The mean nearest-neighbour distance of W2MoO9 (Cmmm) as a function of pressure

The question considered here is the pressure at which W2MoO9 (Cmmm) attains a mean nearest-neighbour distance of 1.874 Å, with a tolerance of 0.001 Å. Calculations with PET-OMAD-S, carried out in UPET, are used to answer it. Calculations are available only at 0, 2.5, 5, 7.5 and 10 GPa.

The first run, at 0 GPa, gives 1.901 Å.

Pressure usually brings the atoms closer together, as is known. As the value so far is too high, the search continues with 2.5 GPa, which produces 1.893 Å.

The last two results, joined by a straight line, point to about 8.4 GPa. The nearest available setting is used, at 7.5 GPa, and gives 1.880 Å.

A linear estimate from the last two runs places the target at about 9.8 GPa. The run is made at 10 GPa, the nearest available setting, and gives 1.874 Å.

This satisfies the tolerance. The search therefore ends, having required four runs in total.